# Crystals that contain phosphorus selected by transverse speed of sound

This section identifies which of 11 crystals that contain phosphorus has a transverse speed of sound of 3.48 km/s, within 0.08 km/s. The transverse speed of sound is calculated for one candidate at a time with PBE in the unnamed code.

Earlier calculations give the mean nearest-neighbour distance of each candidate, as listed in the following table.

```
candidate,mean nearest-neighbour distance (Å)
Sc2AsPO8 (I-4m2),1.72
In2AsP (R3m),2.61
In2PN (P3m1),2.30
Ca2Be4AsP3 (Cm),2.37
Al2AsP (R3m),2.41
Ga2PN (P3m1),2.09
Al2AsP (Cm),2.41
GaInP2 (Cm),2.43
AlGa2AsP2 (P3m1),2.40
Ga7Sb3P4 (R3),2.45
Al2PN (P3m1),2.04
```

Earlier results for crystals that contain phosphorus show that those with a larger mean nearest-neighbour distance mostly have a lower transverse speed of sound. This trend guides the choice of candidates.

Ca2Be4AsP3 is taken first and gives 4.43 km/s. The value lies above the target. The search therefore moves to In2AsP, with a larger mean nearest-neighbour distance of 2.61 Å, and obtains 2.34 km/s. A straight line through the last two results places the target at a mean nearest-neighbour distance of about 2.48 Å. Of the remaining candidates, Ga7Sb3P4 comes closest (2.45 Å) and gives 2.89 km/s. The value lies below the target. The search therefore moves to AlGa2AsP2, with a smaller mean nearest-neighbour distance of 2.40 Å, and obtains 3.46 km/s. This crystal is therefore the one sought, and the search ends.